**Matching a density of states near the Fermi level within crystals of space group P6_3/mmc that contain nickel**

Target: a density of states near the Fermi level of 0.565 states/eV per atom ± 0.008 states/eV per atom, among 11 crystals of space group P6_3/mmc that contain nickel. Each density of states near the Fermi level is calculated individually with WC in FLEUR MaX-R8.1. All calculations start from structures relaxed with r2SCAN.

The table below lists the known mean atomic mass for every candidate.

<table>
<tr><th>candidate</th><th>mean atomic mass (u)</th></tr>
<tr><td>Ni3Sb</td><td>74</td></tr>
<tr><td>Ni2Si</td><td>48</td></tr>
<tr><td>ZrNi2Sn</td><td>82</td></tr>
<tr><td>ZrInNi2</td><td>81</td></tr>
<tr><td>ZrNi2Sb</td><td>83</td></tr>
<tr><td>NbNi3</td><td>67</td></tr>
<tr><td>Ni3Ge</td><td>62</td></tr>
<tr><td>ZrAlNi2</td><td>59</td></tr>
<tr><td>Ni3Sn</td><td>74</td></tr>
<tr><td>HfNi2Sb</td><td>104</td></tr>
<tr><td>Ni3Si</td><td>51</td></tr>
</table>

Earlier results for crystals of space group P6_3/mmc that contain nickel show that those with a higher mean atomic mass mostly have a higher density of states near the Fermi level. This guides the choice of the next candidate.

We start with ZrAlNi2. Its density of states near the Fermi level comes out as 0.708 states/eV per atom. Above the target, so the search turns to a lower mean atomic mass. Ni2Si, at 48 u, yields 0.559 states/eV per atom. This crystal meets the target of 0.565 states/eV per atom within tolerance, so the search stops.